The aim of this search is the thickness of a film with (110) faces that brings the density of states near the Fermi level of Al2CoRu (Heusler) to 1.6 states/eV per atom within 0.1 states/eV per atom. All runs use PBE in CP2K 2026.2. I can only run calculations at the following settings: 4.2, 6.2, 8.3 and 10.4 Å.

My first calculation was at 10.4 Å. The result is 0.8 states/eV per atom. First run: extreme setting, value too low. Remaining settings lie on one side. Run at 6.2 Å gives 1.0 states/eV per atom. I kept going in the same direction, to 4.2 Å, since the last step was not large enough. This gave 1.6 states/eV per atom. This is within the tolerance, so I stopped the search after three runs.